Tuning the uniaxial stress of Ge3Sn (R3m) by strain along [11-20] under uniaxial stress

Task: find the strain along [11-20] under uniaxial stress at which the uniaxial stress of Ge3Sn (R3m) reaches 1.5 GPa, within 0.2 GPa. Calculations with SevenNet-l3i5 in SevenNet 0.13.0 answer this. Runs are possible only at -3, -1.5, +1.5 and +3 %.

A first calculation at +1.5 % returns 0.8 GPa. Current value: too low. It is known that more stretching needs more tensile stress. Accordingly, +3 % comes next and gives 1.4 GPa. Here the search ends, since the result is within the tolerance.